Search for the pressure at which BaZr2PbO6 (Amm2) reaches a set density

At which pressure does the density of BaZr2PbO6 (Amm2) come to 7.485 g/cm³, within 0.020 g/cm³? I settle this with r2SCAN calculations in VASP 6.6.1. My calculations are restricted to the settings 0, 3, 6, 9 and 12 GPa, so I cannot evaluate any value in between.

My first calculation is at 0 GPa, with a result of 6.994 g/cm³. The result so far is too low. Since pressure raises the density, I move to 3 GPa, which gives 7.130 g/cm³. From a straight line through the last two results, I expect the target near 10.8 GPa. At 12 GPa, the nearest setting I can use, the result is 7.490 g/cm³. That meets the target of 7.485 g/cm³ within the tolerance, and the search ends after three runs.